**Reaching a chosen density in Sc4Al2GaInN8 (P2/m) by adjusting strain along [010] under uniaxial stress**

Calculations with PET-MAD-S 1.6+D3(BJ) in UPET 0.3.1 are used to determine the strain along [010] under uniaxial stress at which the density of Sc4Al2GaInN8 (P2/m) comes to 5.31 g/cm³, within a tolerance of 0.01 g/cm³. The settings available for the runs are limited to -1, 0, +1 and +2 %.

The search opens with a run at 0 %, and the result is 5.28 g/cm³. The result up to this point is too low. It is known that stretching a crystal usually lowers its density, so the setting has to be shifted accordingly, and with -1 % the calculation gives 5.31 g/cm³. Since this is within the tolerance, no further runs are needed, and the search ends after two runs.